# The volume per atom of crystals of space group P4mm and the search for a target value

For 15 crystals of space group P4mm, a volume per atom of 12.6 Å³ is sought, within 0.9 Å³. One candidate at a time is calculated, using PBE in VASP 6.6.1.

The mean atomic mass of each candidate is available beforehand. It is shown here.

\begin{tabular}{lr}
\hline
candidate & mean atomic mass (u) \\
\hline
Mo2H5 & 28.1 \\
PbTe & 167.4 \\
InCd3O & 93.6 \\
BiSe4 & 105.0 \\
BiTe & 168.3 \\
KCl & 37.3 \\
Mn2Te3S & 87.5 \\
ReP2 & 82.7 \\
Ca4B3 & 27.5 \\
Al3RuN & 39.2 \\
Sc3ZrF2 & 44.0 \\
TiSn2Te3 & 111.3 \\
K3RuW & 80.4 \\
LuY3O2 & 78.9 \\
HgPt3Ru & 177.4 \\
\hline
\end{tabular}

Earlier results for crystals of space group P4mm show that those with a higher mean atomic mass mostly have a larger volume per atom. This is used to guide the choice.

The first candidate is Mn2Te3S. Its volume per atom comes out as 27.4 Å³.

The value is too high. The next candidate, Mo2H5, has a lower mean atomic mass (28.1 u). For it, 12.3 Å³ is obtained.

With this crystal, the search is complete after two runs.